Which of 13 crystals of space group P-4m2 has a band gap of 2.9 eV, within 0.1 eV? To find out, the band gap is calculated with PBE in FLEUR MaX-R8.1 for one candidate at a time. The structures used here are those obtained from a preceding relaxation with PBEsol.

The table below lists the mean atomic mass of each candidate, which is already known.

```json
[
  {"candidate": "LuMgIn3Tl3", "mean atomic mass (u)": 145},
  {"candidate": "CaZnO2", "mean atomic mass (u)": 34},
  {"candidate": "HfGeO4", "mean atomic mass (u)": 53},
  {"candidate": "KLiH2S2", "mean atomic mass (u)": 19},
  {"candidate": "Ni3Pt3Sb2", "mean atomic mass (u)": 126},
  {"candidate": "HfSnS4", "mean atomic mass (u)": 71},
  {"candidate": "In4SbAsP2", "mean atomic mass (u)": 90},
  {"candidate": "Zr3HfO8", "mean atomic mass (u)": 48},
  {"candidate": "GaAlN2", "mean atomic mass (u)": 31},
  {"candidate": "Co2Ni3Ru3", "mean atomic mass (u)": 75},
  {"candidate": "CdHgS2", "mean atomic mass (u)": 94},
  {"candidate": "HfNbO4", "mean atomic mass (u)": 56},
  {"candidate": "RbTiCuN2", "mean atomic mass (u)": 45}
]
```

In the search that follows, one guide is the trend seen earlier for crystals of space group P-4m2: where the mean atomic mass is higher, the band gap is mostly smaller. Calculated first, KLiH2S2 has a band gap of 3.1 eV. Since the value exceeds the target, the search moves to GaAlN2, whose mean atomic mass of 31 u is higher. Its result is 2.9 eV. That matches the target of 2.9 eV within the tolerance, so this is the crystal that was looked for.